Among 16 crystals of four elements, one with a formation energy of -3.01 eV/atom, within 0.10 eV/atom, is sought. The formation energy is obtained with PBEsol in CP2K, one candidate per run.

The following values of the volume per atom come from earlier calculations on the candidates.

<table>
<tr><th>candidate</th><th>structure</th><th>volume per atom (Å³)</th></tr>
<tr><td>YTaSi2O8</td><td>I-4m2</td><td>11.028</td></tr>
<tr><td>Zn4CdSe2S3</td><td>R3m</td><td>21.846</td></tr>
<tr><td>K2TaBiO6</td><td>Fm-3m</td><td>13.718</td></tr>
<tr><td>Cs2TeBr3Cl3</td><td>Fmm2</td><td>34.377</td></tr>
<tr><td>ZnCdSn2O6</td><td>R3</td><td>12.549</td></tr>
<tr><td>NbSnPb2O6</td><td>I4/m</td><td>14.441</td></tr>
<tr><td>Co2Pt2SiGe3</td><td>Pm</td><td>14.344</td></tr>
<tr><td>Y2TaN3O</td><td>Immm</td><td>13.313</td></tr>
<tr><td>BaSrZr2O6</td><td>Pmma</td><td>14.482</td></tr>
<tr><td>Zr2HfTiN2</td><td>Pm</td><td>14.794</td></tr>
<tr><td>Zr3Co2WSi3</td><td>Amm2</td><td>15.232</td></tr>
<tr><td>CdHg4TeS4</td><td>R3m</td><td>27.535</td></tr>
<tr><td>Cd4TeSe2S</td><td>P3m1</td><td>29.245</td></tr>
<tr><td>SrCaTi2O6</td><td>P4mm</td><td>11.743</td></tr>
<tr><td>La2ScTiO6</td><td>P4/mmm</td><td>12.582</td></tr>
<tr><td>Sr2ZrHfO6</td><td>I4/m</td><td>13.713</td></tr>
</table>

For crystals of four elements, earlier results link a larger volume per atom with a higher formation energy in most cases. Candidates are picked on that basis. The search starts with ZnCdSn2O6, which gives -1.41 eV/atom. The result is too high, so the next candidate has a smaller volume per atom: YTaSi2O8, at 11.028 Å³. It gives -3.03 eV/atom. This crystal is the one that was looked for, and the search ends here.